At which biaxial strain in the (001) plane does the mean nearest-neighbour distance of SiGe (zinc blende) reach 2.412 Å, within 0.001 Å? Calculations with PET-MAD-S 1.6 in UPET 0.3.1 answer this. Sampling is restricted to -1.6, -0.8, 0, +0.8 and +1.6 %, with nothing in between.

With +1.6 % as the starting point, the value is 2.419 Å. It is known that stretching a crystal usually moves its atoms apart. With the current value too high, that points to 0 %, and the run there gives 2.405 Å. A straight line through the last two runs reaches the target at about +0.80 %. The nearest available setting, +0.8 %, gives 2.412 Å. The target of 2.412 Å is met within the tolerance, and the search is complete after three runs.